Using PBE in VASP, we calculate the electron affinity of 9 films with (11-20) faces that contain oxygen one at a time until we find one that reaches 3.6 eV within 0.1 eV. Before these calculations were made, the crystal structures had been relaxed with a different method, PBEsol.

The following table summarises the band gap for all candidates, as obtained in earlier calculations.

```
candidate         crystal structure    film  band gap (eV)
LaOF(11-20)                    R-3m   8.0 Å           3.65
LiNbO3(11-20)                   R3c   7.7 Å           2.86
NaNbO3(11-20)                   R3c   5.5 Å           3.33
MgZn3O4(11-20)                  R3m   6.4 Å           1.70
KSbO3(11-20)                    R-3  10.8 Å           2.40
MgZn2O3(11-20)                 P3m1   9.7 Å           1.64
Li2NbBiO6(11-20)                R-3   7.8 Å           1.08
ScInO3(11-20)                   R3c  10.8 Å           2.17
Mg2ZnCdO4(11-20)               R-3m   7.7 Å           0.51
```

Among films with (11-20) faces that contain oxygen, a larger band gap has mostly gone together with a smaller electron affinity in earlier results. We use this trend to decide which candidate to try next. For the first candidate, ScInO3(11-20), the electron affinity comes to 4.4 eV. This is too high, so a crystal with a larger band gap is chosen next: LiNbO3(11-20), with a band gap of 2.86 eV. It gives 4.3 eV. As the last result is too high, we pick NaNbO3(11-20), whose band gap of 3.33 eV is larger, and find 2.4 eV. At this point the search can go no further. The rule we have followed, together with what the calculations have shown, puts the band gap of the wanted crystal somewhere between 2.86 eV and 3.33 eV, yet none of the remaining candidates lies there. Of everything computed in the three runs, the value for LiNbO3(11-20) came closest, at 4.3 eV.